### Matching a wanted band gap within crystals that contain indium

Which of 16 crystals that contain indium has a band gap of 0.880 eV, within 0.090 eV? To find out, I calculated the band gap with LAK in VASP 6.6.1 for one candidate after another. All structures come from an earlier relaxation with PBE, and I used them as they were. Here are the candidates with their mean atomic mass, which I had before the search.

```
candidate,structure,mean atomic mass (u)
ScAlGaInO6,Cm,35.2
Ga2InN3,Imm2,49.4
AlGaIn2P4,Fmm2,56.3
AlGa2InSb4,Pmm2,96.0
GaIn3As2P2,P-4m2,78.2
ScGaInN3,Imm2,45.3
YIn3N4,Pm-3m,61.2
GaIn4As3N2,R3m,78.2
In3Au5Se4,C2/m,137.1
InPb3,Fm-3m,184.1
ScInN2,P4/mmm,46.9
Al4GaIn2Sb7,Imm2,90.0
AlInAsP,R3m,61.9
Al2Ga2InAs5,Cm,68.3
Al2In2AsP3,R3m,56.4
GaInN2,Cm,53.1
```

In my earlier results for crystals that contain indium, those with a higher mean atomic mass mostly have a smaller band gap. I used this to guide the choice, but only within crystals that contain indium.

The first candidate was Al2Ga2InAs5. Its band gap came out as 1.385 eV. To bring the value down, I turned to a crystal with a higher mean atomic mass. That was Al4GaIn2Sb7, at 90.0 u, which gave 0.935 eV. The value is close enough to 0.880 eV, so this crystal is the one I wanted, found after two runs.